The question is at which pressure the isotopically pure lattice thermal conductivity at 300 K of AlP (zinc blende) reaches 87.0 W/(m K), within 0.1 W/(m K). I answer it with PBEsol calculations in GPAW 26.7.0. I can run the calculations only at the following settings: 0, 0.5, 1 and 1.5 GPa.

I start at 0 GPa. The result is 86.2 W/(m K). Because the starting setting was already at the edge of the range and its result was too low, the search can only move in one direction. I take 1 GPa and obtain 87.6 W/(m K). The linear estimate from the last two runs is about 0.57 GPa. The closest setting is 0.5 GPa. It gives 87.0 W/(m K). This is within the tolerance, so I stop here.